A chosen density sought among crystals that contain gold

Which of 14 crystals that contain gold has a density of 7.06 g/cm³ within 0.40 g/cm³? Density is calculated one candidate at a time with PBEsol in VASP 6.6.1.

Mean atomic mass, already known, for each candidate:

| candidate | structure | mean atomic mass (u) |
|---|---|---|
| Au2SnO3 | P3m1 | 93.44 |
| BeAu | P2_13 | 102.99 |
| Zn3In2Au3 | P1 | 127.09 |
| MgAu2Se2 | I4/mmm | 115.24 |
| AuAs | Imm2 | 135.95 |
| FeAu | R-3m | 126.41 |
| TiAu | CsCl type | 122.42 |
| NiAu | R-3m | 127.83 |
| LiAuBr2 | R-3m | 90.93 |
| K2AuH3 | P1 | 46.37 |
| Li3Au | Fm-3m | 54.45 |
| MnAu | CsCl type | 125.95 |
| AuRu | CsCl type | 149.02 |
| AgAu | WC type | 152.42 |

Previous results for crystals that contain gold mostly pair a higher mean atomic mass with a higher density, and candidates are chosen accordingly. The first candidate, Au2SnO3, gives 11.51 g/cm³. The result is too high, which points to a lower mean atomic mass. The next candidate is therefore K2AuH3, with a mean atomic mass of 46.37 u, and it gives 3.48 g/cm³. Below the target, so a higher mean atomic mass is tried next. LiAuBr2, at 90.93 u, gives 6.93 g/cm³. Close enough to 7.06 g/cm³, so this is the crystal sought.